Which of 9 crystals of two elements has an electron mean free path at 300 K of 6.58 nm, within 0.70 nm? To answer this, the electron mean free path at 300 K is calculated with r2SCAN in the unnamed plane-wave code for one candidate after another.

The following table gives the Fermi velocity of the candidates, based on earlier calculations.

```
candidate  structure  mean Fermi velocity (×10⁵ m/s)
NiCu3         I4/mmm                           5.734
ScB2          P6/mmm                           6.304
PtRu3          P-6m2                           5.211
CaCd       CsCl type                           7.875
SnSb            I4mm                          13.158
PtRu          P4/nmm                           5.652
TaMo2         I4/mmm                           8.148
Cu2Ru           Immm                           3.845
TiS        NiAs type                           2.705
```

Earlier results for crystals of two elements show that those with a higher Fermi velocity mostly have a longer electron mean free path at 300 K. This guides the choice of candidates.

First, ScB2 is calculated, giving 13.47 nm. This is too high, so the next candidate has a lower Fermi velocity: Cu2Ru, whose Fermi velocity is 3.845 ×10⁵ m/s. It gives 5.04 nm. From the last two results, a straight line reaches the target at a Fermi velocity of roughly 4.294 ×10⁵ m/s. The remaining candidate closest to this is PtRu3, at 5.211 ×10⁵ m/s, and it gives 6.36 nm. With this result, the search for a crystal near 6.58 nm is complete.